Search over strain along [100] under uniaxial stress for a prescribed volume per atom of CoPdGe2 (Pmn2_1)

We sought the strain along [100] under uniaxial stress at which the volume per atom of CoPdGe2 (Pmn2_1) reaches 14.115 Å³, within 0.005 Å³, using LDA calculations in SIESTA. Runs are available at -1.5, 0, +1.5 and +3 % and at no other settings.

The first run, at 0 %, gives 14.046 Å³. The current value is too low. As stretching a crystal usually gives it more volume, the appropriate next setting is +1.5 %, and this yields 14.082 Å³. From the last two runs, a linear estimate puts the target at approximately +2.9 %. At +3 %, the closest available setting, the value is 14.118 Å³. This lies within the tolerance, and the search ends here.